Among 15 crystals of space group P4/mmm, one with a formation energy of -3.3117 eV/atom, within 0.1000 eV/atom, is wanted. Calculations with r2SCAN in VASP treat one candidate at a time. The mean nearest-neighbour distance of each candidate has been calculated before. The table that follows reports these results.

| candidate | mean nearest-neighbour distance (Å) |
|---|---|
| CsBe4P3 | 2.36 |
| MgCdO2 | 2.27 |
| CsCu4Se3 | 2.59 |
| La2MgSiO6 | 1.98 |
| Rb2SnPbF6 | 2.54 |
| HfTiC2 | 2.25 |
| SrCaZr2O6 | 2.23 |
| ScAlSb2 | 2.89 |
| NaTi2BiO6 | 2.08 |
| NaRu2BiO6 | 2.08 |
| La2SnPbO6 | 2.26 |
| BaTaAsO2 | 2.36 |
| BaNa2IN | 2.74 |
| BaNa2BrN | 2.68 |
| Ti2AlAuO6 | 2.03 |

In earlier results for crystals of space group P4/mmm, the mean nearest-neighbour distance and the formation energy mostly rise together, so a larger mean nearest-neighbour distance points to a higher formation energy. This rule informs the choice.

1. Starting with CsBe4P3, we obtain -0.4576 eV/atom.
2. The result exceeds the target. We therefore turn to La2MgSiO6, whose mean nearest-neighbour distance of 1.98 Å is smaller. Its value is -3.3761 eV/atom.

La2MgSiO6 meets the target of -3.3117 eV/atom with -3.3761 eV/atom, after two runs.